Out of 12 crystals that contain tantalum, one with a Young's modulus of 176.45 GPa is sought, within 10.00 GPa. Each candidate is calculated in turn with PET-OMAD-S in UPET 0.3.1. The table below gives the volume per atom of every candidate, taken from earlier calculations.

| candidate | structure | volume per atom (Å³) |
|---|---|---|
| TaNbC2 | P3m1 | 10.989 |
| TaNbSe3 | Pm | 19.515 |
| ScTaO4 | P2/c | 11.550 |
| Ta5NbC3 | P31m | 13.629 |
| Ta2NbW3 | Cmmm | 16.524 |
| HfTa2C3 | Immm | 11.300 |
| TaRh2Ir | P4/mmm | 14.338 |
| Ta3Nb3Pb2 | R32 | 18.688 |
| TaNb3P4 | C2 | 15.540 |
| Ti2TaAl5 | Pmm2 | 15.719 |
| TaNbSiGe | Pmm2 | 16.138 |
| ZrTa5C6 | P2/m | 11.181 |

In crystals that contain tantalum, as earlier results show, the Young's modulus mostly falls as the volume per atom rises: a larger volume per atom goes with a lower Young's modulus. This guides the search.

First comes TaNbC2, with a Young's modulus of 371.01 GPa. Too high. The search moves to a larger volume per atom and takes Ti2TaAl5 (15.719 Å³). Its result is 181.47 GPa. This crystal is the one that was looked for, and the search ends after two runs.